We search 9 crystals of space group Pm-3m that contain boron for a formation energy of −0.6924 eV/atom, allowing 0.0200 eV/atom. The candidates are calculated one after another with PET-MAD-S 1.6, using UPET.

The following table gives the known mean atomic mass for each candidate.

```
candidate  mean atomic mass (u)
BaB6                       28.9
YB6                        22.0
Ti3AlB                     36.3
Hf4BC3                     95.1
ScZn3B                     50.4
CaB6                       15.0
ScPt3B                    128.2
Zr4BN3                     52.2
ScRh3B                     72.9
```

For crystals of space group Pm-3m that contain boron, earlier results show that mean atomic mass and formation energy mostly move in opposite directions: a higher mean atomic mass usually means a lower formation energy. The choice follows from this.

1. The first candidate is ScZn3B, with a formation energy of 0.1423 eV/atom.
2. Since the value is too high, we choose ScPt3B, whose mean atomic mass is higher, at 128.2 u. Its result is −0.6831 eV/atom.

Its value matches the target of −0.6924 eV/atom within the tolerance, and the search stops after two runs.